## Search over biaxial strain in the (0001) plane for a target density in Cd2PCl (R3m)

For Cd2PCl (R3m) we set out to find the biaxial strain in the (0001) plane at which its density reaches 4.43 g/cm³, within 0.01 g/cm³, by calculation with PBEsol in GPAW. Only the settings 0, +0.8, +1.6 and +2.4 % were available for runs, and no values between them have been computed.

We began at 0 % and obtained 4.47 g/cm³. Since stretching a crystal usually lowers its density, and the value found so far was too high, the search shifted to +0.8 %, where the result was 4.43 g/cm³. That is close enough to the target of 4.43 g/cm³, and no further runs were needed.